### Search over strain along [001] under uniaxial stress for the target volume per atom of CrTl2Ni3Se4 (P-4m2)

At what strain along [001] under uniaxial stress does the volume per atom of CrTl2Ni3Se4 (P-4m2) reach 21.563 Å³, within 0.008 Å³? Calculations with PBE in VASP were used to find out. Bear in mind that we can only look at -1, -0.5, 0, +0.5 and +1 %, since those are the settings for which runs can be done here.

A first calculation at +0.5 % yields 21.686 Å³. The value so far is too high. Since stretching a crystal usually gives it more volume, the next setting to try is -0.5 %, which gives 21.614 Å³.

From the last two runs, a linear estimate places the target at about -1.21 %. At -1 %, the closest available setting, the result is 21.566 Å³. This is within the tolerance of the target, so the search stops here after three runs.